I searched 12 crystals that contain aluminium for a transverse speed of sound of 2.2 km/s, allowing 0.1 km/s. The calculations were made with MACE-MPA-0+D3(BJ) in MACE, one candidate after another. The table below lists the mean nearest-neighbour distance of each candidate, as known from earlier calculations.

```
candidate        structure  mean nearest-neighbour distance (Å)
VAlO4                 Cmmm                               1.8884
Al3AsP2O12              C2                               1.6190
ScHf2AlO7               C2                               1.9004
AlAs           zinc blende                               2.4544
LaLu5ScAlO12            Cm                               2.0340
Al2In2As3P            Pmm2                               2.4640
AlIn5P2N4               Cm                               2.1467
Al3In3Sb3As2P           Cm                               2.5521
AlGaCu2O4             R-3m                               1.8869
AlIn7N8                 Cm                               2.0778
AlGa5In2O12             P1                               1.8943
Al2AsP                 R3m                               2.3811
```

For crystals that contain aluminium, earlier results indicate that the transverse speed of sound is mostly lower where the mean nearest-neighbour distance is larger. The choice of candidates followed this.

For AlIn7N8, the first candidate, the result was 2.9 km/s.

As the value was too high, I moved to Al2AsP, whose mean nearest-neighbour distance of 2.3811 Å is larger. It gave 3.5 km/s.

The result for Al2AsP moved away from the target, against the rule of thumb, so the mean nearest-neighbour distance is evidently not all that counts. I continued the search nonetheless. As the value was too high, I moved to Al3In3Sb3As2P, whose mean nearest-neighbour distance of 2.5521 Å is larger. It gave 2.2 km/s.

This crystal is therefore the one sought, found after three runs.